Goal: a maximum atomic spin moment of 6.728 μB (tolerance 0.200 μB) among 10 crystals of space group P-3m1 that contain oxygen. Method: r2SCAN in the unnamed plane-wave code, one candidate per run. The mean nearest-neighbour distance of each candidate is known from earlier calculations and is listed below.

```
candidate	mean nearest-neighbour distance (Å)
Zn2NiO3	2.113
Mn2NiO3	2.153
Cr2NiO3	2.109
Ba3Nb2MnO9	2.171
Sr3Ti2RuO9	2.114
CdCu2SnO4	1.900
Gd2O3	2.313
Ba2SrV3O9	2.110
Sr3Zr2RuO9	2.179
HfCdCu2O4	1.887
```

I guide the choice by a trend seen in earlier results for crystals of space group P-3m1 that contain oxygen: those with a larger mean nearest-neighbour distance mostly have a larger maximum atomic spin moment. I started with Cr2NiO3 and obtained 2.957 μB. The result is below the target. Next came Gd2O3, with a larger mean nearest-neighbour distance of 2.313 Å, which gave 6.837 μB. This is the crystal the search was meant to find, and no further candidates need checking.